Screening films that contain tellurium for minimum direct gap

Calculations with PBEsol in VASP, done one candidate at a time, are used to find which of 12 films that contain tellurium has a minimum direct gap of 0.94 eV within 0.06 eV.

Below, the mean nearest-neighbour distance of each candidate is given as found in earlier calculations.

```
candidate,crystal structure,film,mean nearest-neighbour distance (Å)
HgCdTe2(11-20),R3m,9.2 Å,2.7672
Ge2BiSbTe5(010),Cm,6.1 Å,2.7600
Cd5Te2SeS2(11-20),R3m,4.3 Å,2.5383
MgZnCd3Te5(11-20),R3m,9.0 Å,2.7136
Mg3Te2S(11-20),P3m1,8.7 Å,2.5697
Zn5Si5Te2C5S3(11-20),–,"8 Å, Te at the surface",1.9982
BiSb3Te4Se2(010),Cm,4.2 Å,2.6978
Zn2CdHg3Te6(010),Cm,20.1 Å,2.6896
LaAlTe3(100),I-4m2,4.4 Å,2.7763
Zn2HgTe2Se(100),Imm2,4.3 Å,2.5091
SnPb2Te2Se(100),Imm2,8.9 Å,2.8920
MgZn2CdTe4(010),Cm,8.8 Å,2.6394
```

In earlier results for films that contain tellurium, crystals whose mean nearest-neighbour distance is larger mostly had a smaller minimum direct gap. The search follows this rule within the family.

For Mg3Te2S(11-20), the first candidate, the calculation gives 2.42 eV. Too high a value calls for a larger mean nearest-neighbour distance. The candidate SnPb2Te2Se(100), with 2.8920 Å, is calculated next and gives 0.41 eV. Linear estimate: a mean nearest-neighbour distance near 2.8070 Å. The closest remaining candidate is LaAlTe3(100), at 2.7763 Å, with a result of 0.48 eV. Since the result falls short of the target, MgZn2CdTe4(010) follows, its mean nearest-neighbour distance being smaller at 2.6394 Å. The result is 1.85 eV. The last two points, taken on a straight line, suggest a mean nearest-neighbour distance of about 2.7303 Å. The best remaining match is MgZnCd3Te5(11-20), with 2.7136 Å, and its result is 1.67 eV. Since the result exceeds the target, HgCdTe2(11-20) follows, its mean nearest-neighbour distance being larger at 2.7672 Å. The result is 0.94 eV. This is the crystal the search was looking for, found after six runs.